The question is at which strain along [110] under uniaxial stress the volume per atom of MgAg (CsCl type) reaches 18.536 Å³. A tolerance of 0.020 Å³ is allowed. Calculations with PBE in VASP 6.6.1 answer it. We can run the calculation at -1.5, 0, +1.5 and +3 %, and at no other setting.

We start at -1.5 %. The result is 18.402 Å³. The value so far is too low. We know that stretching a crystal usually gives it more volume. The next setting is therefore +1.5 %. It gives 18.636 Å³.

A linear estimate puts the target at about +0.2 %. The closest setting we can use is 0 %. This yields 18.526 Å³. The target of 18.536 Å³ is met within the tolerance. The search stops here.